This search determines the biaxial strain in the (0001) plane that brings the density of ScInO3 (P6_3/mmc) to 5.19 g/cm³, within 0.01 g/cm³. Calculations use MACE-MPA-0 and are performed in MACE 0.3.16. Runs are available only at the following settings: -0.75, 0, +0.75 and +1.5 %.

Starting at -0.75 %, the result is 5.28 g/cm³.

The current result is too high. It is known that stretching a crystal usually lowers its density. Accordingly, +0.75 % is chosen next. Result: 5.19 g/cm³.

The result agrees with the target of 5.19 g/cm³ within the tolerance. The search is complete after two runs.